The aim is to find, among 12 crystals of space group R32, one with a maximum zone-centre phonon frequency without LO shift of 344.27 cm⁻¹ ± 20.00 cm⁻¹. Candidates are calculated one by one with LDA in VASP 6.6.1. The candidates and their known mean atomic mass are listed here.

| candidate | mean atomic mass (u) |
|---|---|
| Ag3AuS2 | 97.5 |
| Ta2NbN3 | 82.8 |
| LaScAl2O6 | 33.4 |
| LaYAl2O6 | 37.8 |
| LaAl2BiO6 | 49.8 |
| Zr3Ti3Hg2 | 102.3 |
| Ta2WN3 | 98.0 |
| LaLuAl2O6 | 46.4 |
| Nb3V3Sn2 | 83.6 |
| LuAlO3 | 50.0 |
| Ta2VN3 | 75.8 |
| ScAlO3 | 24.0 |

Earlier data on crystals of space group R32 show a trend. A higher mean atomic mass mostly comes with a lower maximum zone-centre phonon frequency without LO shift. We start with LaAl2BiO6, which gives 758.11 cm⁻¹. The result exceeds the target. We move to Zr3Ti3Hg2, with a higher mean atomic mass of 102.3 u, and get 292.62 cm⁻¹. Drawing a straight line through the last two results gives a mean atomic mass near 96.5 u. Next is Ag3AuS2, with 97.5 u. It gives 348.69 cm⁻¹. This crystal matches the target. No further candidates are needed.